# Searching crystals of space group I-4m2 that contain oxygen for a wanted volume per atom

We have 14 crystals of space group I-4m2 that contain oxygen. We want one with a volume per atom of 19.06 Å³, give or take 0.20 Å³. Each candidate is calculated in turn with LAK in VASP 6.6.1.

For each candidate, the mean atomic mass is already known:

| candidate | mean atomic mass (u) |
|---|---|
| Hf2SiSnO8 | 53 |
| ScNbSi2O8 | 27 |
| TaVO4 | 49 |
| Hf2TiSiO8 | 47 |
| YAgSO | 61 |
| Hf2WSiO8 | 58 |
| ZrHfO4 | 56 |
| NbGaO4 | 38 |
| HfTiSi2O8 | 34 |
| NbAlO4 | 31 |
| Hf2SiGeO8 | 49 |
| ZrHf2SiO8 | 50 |
| YTaGe2O8 | 45 |
| HfSi2GeO8 | 36 |

Earlier results on crystals of space group I-4m2 that contain oxygen help here. Where the mean atomic mass is higher, the volume per atom is mostly larger. The next candidate is chosen on this basis.

1. We calculate Hf2WSiO8 first. Its volume per atom is 11.91 Å³.
2. The result is too low. YAgSO has a higher mean atomic mass, namely 61 u. It comes out at 18.98 Å³.

This crystal is the one sought. The search took two runs.